### Searching films that contain magnesium for a given ionisation energy

Exercise: which of 11 films that contain magnesium has an ionisation energy of 3.19 eV, within 0.08 eV? The ionisation energy is calculated with PBE in CP2K, one candidate at a time. A separate method, LDA, was used to relax the structures first.

From earlier calculations, the candidates have the following values of band gap.

\begin{tabular}{lrrr}
\hline
candidate & crystal structure & film & band gap (eV) \\
\hline
MgGeO3(11-20) & R-3 & 9.8 Å & 2.764 \\
Mg4SiGe(101) & P4/mmm & 14.5 Å & 0.343 \\
MgZnO2(010) & Cm & 8.1 Å & 2.139 \\
MgSnO3(0001) & R-3 & 4.6 Å & 3.274 \\
MgSnSeS(11-20) & R3m & 7.8 Å & 1.315 \\
MgTi2O5(001) & Cmcm & 4.9 Å & 2.782 \\
MgCd3O4(110) & – & 14 Å, Mg at the surface & 0.466 \\
MgZn2O3(11-20) & P3m1 & 8.0 Å & 1.758 \\
MgSnTeS(11-20) & R3m & 10.1 Å & 0.589 \\
Mg2SeS(11-20) & R3m & 18.2 Å & 2.844 \\
MgSiO3(10-11) & R-3 & 7.8 Å & 3.331 \\
\hline
\end{tabular}

Earlier results for films that contain magnesium show that a larger band gap mostly goes with a higher ionisation energy. This guides the choice.

The search begins with MgGeO3(11-20), giving 6.88 eV. To bring the value down, we choose a smaller band gap. Mg4SiGe(101) has 0.343 eV and gives 3.24 eV. The search ends here: this crystal is the one sought, after two runs.